Finding the pressure that gives Na2O (antifluorite) the wanted lattice parameter a

Using VASP with PBEsol, I searched for the pressure at which the lattice parameter a of Na2O (antifluorite) comes to 5.17 Å, within 0.02 Å. The settings we could run are 0, 5, 10 and 15 GPa. Nothing in between was computed.

The first calculation, at 0 GPa, gives 5.53 Å. The value so far is too high. Since pressure usually shortens the lattice parameters, the next run goes to 5 GPa, which gives 5.37 Å. A straight line through the last two runs reaches the target at about 11.2 GPa. The nearest available setting is 10 GPa, which gives 5.26 Å. Drawing a straight line through the last two results puts the target near 14.1 GPa. I ran the nearest setting, 15 GPa, and got 5.18 Å. That is within the tolerance, so the search stops here.